**Effect of biaxial strain in the (001) plane on the density of YHf2Ta (Pmm2)**

The search determines the biaxial strain in the (001) plane at which the density of YHf2Ta (Pmm2) reaches 11.41 g/cm³ to within 0.01 g/cm³, using PET-OMat-S calculations in UPET. The computed data cover only the settings -2.4, -1.6, -0.8 and 0 %.

Initially, at -0.8 %, the value is 11.35 g/cm³. The value so far is too low. Since stretching a crystal usually lowers its density, the next run uses -2.4 %, which gives 11.45 g/cm³.

By a straight line through the two latest runs, the target lies at about -1.76 %, so -1.6 % is next, giving 11.41 g/cm³. This meets the target within the tolerance and concludes the search.